Determination of the strain along [001] under uniaxial stress that sets the volume per atom of FeSb2 (I4/mcm)

For FeSb2 (I4/mcm), the strain along [001] under uniaxial stress is varied until the volume per atom equals 18.632 Å³ within 0.010 Å³. Each run uses PBEsol in the unnamed plane-wave code. The settings at which a run can be performed are -1, -0.5, 0, +0.5 and +1 %, and no intermediate values are available.

At +0.5 %, the first calculation yields 18.691 Å³. With the result too high, the search turns to the side indicated by physics: stretching a crystal usually gives it more volume. Accordingly, -0.5 % is run next and returns 18.590 Å³. A straight line through the last two runs reaches the target at about -0.08 %. The nearest available setting is 0 %, which gives 18.636 Å³. This meets the target of 18.632 Å³ within the tolerance, and the search is complete after three runs.